For AlIn4P5 (Imm2), the pressure is varied until the lattice parameter b comes to 20.197 Å, within 0.030 Å. The calculations use MACE-MPA-0 in MACE 0.3.16. No settings other than 0, 2, 4, 6 and 8 GPa can be run.

The search begins at 0 GPa, which gives 20.786 Å.

The search moves to 4 GPa, because the value is too high and pressure usually shortens the lattice parameters. At 4 GPa the result is 20.460 Å.

A straight line through the last two runs reaches the target at about 7.2 GPa. The nearest available setting is 8 GPa, which gives 20.183 Å.

This is within the tolerance, and the search ends after three runs.